We want to find the biaxial strain in the (010) plane at which Zr2HfTa3N6 (Pmm2) has an in-plane stress of −4.9 GPa, give or take 0.7 GPa. To get there we run PBE calculations in the unnamed plane-wave code. The settings we can run are -1, -0.5, +0.5 and +1 %, and those are the only ones available to us.

A first run at +1 % gives 5.9 GPa. Here the physics tells us where to go: more stretching needs more tensile stress. Our value is too high, so we step to +0.5 % and get 3.1 GPa. If we draw a straight line through the last two points, it hits the target near −0.93 %. So we run at −1 %, the closest available setting, and get −7.1 GPa. Putting a straight line through the last two results puts the target at roughly −0.68 %. The closest setting is −0.5 %, and there we get −3.4 GPa. No setting hits the target here. The neighbours −1 % and −0.5 % bracket −4.9 GPa, yet both miss by more than the tolerance. The nearest result comes from −0.5 %, at −3.4 GPa, and a straight line between the two puts the crossing near −0.70 %.